Which of the crystals that contain aluminium reaches the wanted transverse speed of sound

This search goes through 11 crystals that contain aluminium until one reaches a transverse speed of sound of 2.024 km/s within 0.100 km/s. Calculations use r2SCAN in the unnamed code, one candidate at a time.

Known values of mean nearest-neighbour distance from earlier calculations are collected here for all candidates.

```
candidate   structure  mean nearest-neighbour distance (Å)
NbAl5Ni2       I4/mmm                               2.4918
ZnAl2SiAs4      I-42m                               2.3996
Al5Co            P2/m                               2.5951
ScAl2InN4        Pmmm                               2.1593
AlP         rock salt                               2.5235
NbAl6W           Cmmm                               2.6909
TaAlCoRu         P4mm                               2.5962
TiAlCu           I4mm                               2.5936
Cr2Al          I4/mmm                               2.4429
AlGaBi2          P3m1                               2.7506
Zn2AlAgTe4      I-42m                               2.6559
```

Among crystals that contain aluminium, a larger mean nearest-neighbour distance has mostly gone with a lower transverse speed of sound in earlier results. The search uses this to pick candidates.

Starting with TiAlCu, we obtain a transverse speed of sound of 3.613 km/s. Too high. The next candidate, AlGaBi2, has a larger mean nearest-neighbour distance of 2.7506 Å and gives 1.934 km/s. This is the crystal the search was looking for.